Searching crystals that contain gallium for a target band gap

The aim here is to find, among 10 crystals that contain gallium, one with a band gap of 3.79 eV to within 0.10 eV. Each candidate gets its own OFR2 calculation in VASP 6.6.1, one after the other. The crystal structures were relaxed beforehand with r2SCAN.

Here is the mean atomic mass of each candidate, which we already know:

```
candidate           mean atomic mass (u)
Ga4In3TlC6 (Pm)                    64.27
Sc7Ga5Ge6O30 (P1)                  32.90
Nb15Ga (Pm-3m)                     91.46
Ga2In3Tl3C6 (Pm)                   83.51
Sc4Ga2Ge3O15 (Cc)                  32.38
TaGaO4 (C2/m)                      52.44
GaInAs2 (Fd-3m)                    83.60
Al2Ga5Sb3As4 (R3m)                 76.25
NbGaO4 (C2/m)                      37.77
Ga2GeO5 (C2/c)                     36.51
```

Previous calculations on crystals that contain gallium show a pattern: where the mean atomic mass is higher, the band gap is mostly smaller. This steers our choice. The search opens with Sc7Ga5Ge6O30. Its band gap is 3.38 eV. To bring the value up to the target, we chose a crystal with a lower mean atomic mass, namely Sc4Ga2Ge3O15 at 32.38 u. The result is 3.72 eV. That does it. Sc4Ga2Ge3O15 gives 3.72 eV, which meets the target of 3.79 eV, after two runs in total.